**ZnSnO2 (Pm): finding the right pressure for a target minimum direct gap**

Goal for ZnSnO2 (Pm): find the pressure at which its minimum direct gap reaches 0.60 eV, within 0.02 eV. We calculate this with r2SCAN+D3(BJ) in VASP. The crystal structures were relaxed beforehand with rev-vdW-DF2. The available settings are limited to 0, 0.5, 1, 1.5 and 2 GPa, and the answer must be sought among these.

We started at 0 GPa and got 0.88 eV. Since the first run already used an extreme setting and its value was too high, the search can only move one way. 0.5 GPa is next and gives 0.76 eV. From a straight line through the two latest results, the target should be near 1.17 GPa. At 1 GPa, the closest option, the result is 0.67 eV. Going by a linear estimate, about 1.39 GPa. The nearest setting is 1.5 GPa, giving 0.60 eV. That is within the tolerance, so the search stops here after four runs.

All runs so far, in the order we ran them:

```
pressure (GPa)	minimum direct gap (eV)
0	0.88
0.5	0.76
1	0.67
1.5	0.60
```